## Exercise: finding a wanted shear modulus among crystals of space group P2/m

There are 9 candidates, all of them crystals of space group P2/m. We want one with a shear modulus of 40 GPa, accurate to 1 GPa. The calculations use SevenNet-0+D3(BJ), run in SevenNet.

Earlier calculations give the volume per atom of each candidate. The table below lists these values.

<table>
<tr><th>candidate</th><th>volume per atom (Å³)</th></tr>
<tr><td>Y4AlGaIn4N10</td><td>12.60</td></tr>
<tr><td>Mg2Br3Cl</td><td>25.81</td></tr>
<tr><td>CaZnCl4</td><td>24.24</td></tr>
<tr><td>TaSbF8</td><td>14.84</td></tr>
<tr><td>AlInCu2O4</td><td>11.94</td></tr>
<tr><td>BaSrTl4O4</td><td>22.13</td></tr>
<tr><td>ZrHfSe4</td><td>24.20</td></tr>
<tr><td>BiSbTe3</td><td>32.47</td></tr>
<tr><td>ZnCdCl4</td><td>23.60</td></tr>
</table>

Earlier results for crystals of space group P2/m show a trend. Those with a larger volume per atom mostly have a lower shear modulus. We use this to guide the choice.

The search begins with TaSbF8, which gives 16 GPa.

The last result lies below the target. We pick AlInCu2O4, since its volume per atom of 11.94 Å³ is smaller. Its result is 41 GPa.

The tolerance is met. We have found the crystal after two runs.